The aim is to find the biaxial strain in the (0001) plane at which ZnS (P6_3mc) has a volume per atom of 19.63 Å³ (tolerance 0.03 Å³). Calculations were run with Stillinger-Weber in LAMMPS. The available settings are limited to -1.6, -0.8, 0, +0.8 and +1.6 %.

Starting at 0 %, the value obtained is 19.75 Å³. The current value is too high, and stretching a crystal usually gives it more volume. The search therefore continued with -1.6 %, which produced 19.50 Å³.

A straight line through the last two runs reaches the target at about -0.77 %. The nearest available setting is -0.8 %, which gives 19.62 Å³. As this is close enough to the target of 19.63 Å³, no further runs were needed.